Determination of the thickness of a film with (110) faces at which ZnS (zinc blende) attains a target band gap

To locate the thickness of a film with (110) faces giving a band gap of 2.28 eV (within 0.03 eV) for ZnS (zinc blende), a series of PBE calculations was run in GPAW. The grid of settings comprised 3.9, 7.7, 11.6 and 15.4 Å only.

The search began at 15.4 Å, where the value was 2.22 eV. A value that was too low came from the first run, which used an extreme setting. The remaining settings all lay on one side, so 7.7 Å was taken next, with a result of 2.41 eV. The target was bracketed by 7.7 Å and 15.4 Å, and a run at 11.6 Å in between gave 2.29 eV. With this result inside the tolerance, the search ended.

The table below lists the complete set of runs, ordered as they were carried out.

```
thickness (Å)  band gap (eV)
15.4                    2.22
7.7                     2.41
11.6                    2.29
```